The task was to set the shear strain between [100] and [001] so that SrCaTi2O6 (I-42m) had a minimum direct gap of 2.354 eV, within 0.005 eV. Calculations with PBEsol in the unnamed plane-wave code answered it. Runs were possible only at 0, +1.5, +3 and +4.5 %.

The search began at 0 %, which gave 2.247 eV.
The first run sat at the edge of the available settings, and its value came out too low. That left one side to search. +3 % came next and gave 2.339 eV.
The direction was right and the step too short. So we tried +4.5 %, further on. The value was 2.351 eV.
The result was close enough to the target of 2.354 eV. The search ended after three runs.